This workflow looks for the biaxial strain in the (001) plane that brings the density of Al3InCd2O8 (Cm) to 5.55 g/cm³, with a tolerance of 0.01 g/cm³. The calculations use PBEsol in VASP. Only the settings 0, +1.5, +3 and +4.5 % can be computed.

The first run, at 0 %, gives 5.70 g/cm³. A result that is too high can be corrected with a known relation, namely that stretching a crystal usually lowers its density. Following it, the search continues at +1.5 %, which gives 5.62 g/cm³. The last two results define a straight line that reaches the target at about +2.8 %. Since the closest setting available is +3 %, the next run uses it and gives 5.54 g/cm³. With this result inside the tolerance, the workflow stops, having used three runs in total.